At what biaxial strain in the (001) plane does the density of Mg3ZnS4 (Pm-3m) reach 3.09 g/cm³, within 0.01 g/cm³? Calculations with PBE in SIESTA were used to find out. Calculations are available only at the following settings: -2.25, -1.5, -0.75 and 0 %.

Starting from -1.5 %, the first result is 3.15 g/cm³. The value so far is too high. Since stretching a crystal usually lowers its density, the next setting to try is 0 %, which gives 3.09 g/cm³. This is within the tolerance of the target, so the search stops here after two runs.